At which strain along [100] under uniaxial stress does Cd3TeS2 (Cmc2_1) attain a minimum direct gap of 0.778 eV, within 0.004 eV? WC calculations in GPAW address this. All structures had previously been relaxed at the r2SCAN level. We considered exclusively the values 0, +1.2, +2.4 and +3.6 %.

The first run, at 0 %, gives 0.810 eV.

An initial calculation at the limit of the range gave a value above the target. Only settings in one direction are therefore left, and +2.4 % follows with 0.752 eV.

The linear estimate from the last two runs is about +1.3 %. At +1.2 %, nearest to it, the result is 0.780 eV.

Agreement with the target of 0.778 eV is within the tolerance, which concludes the search after three runs.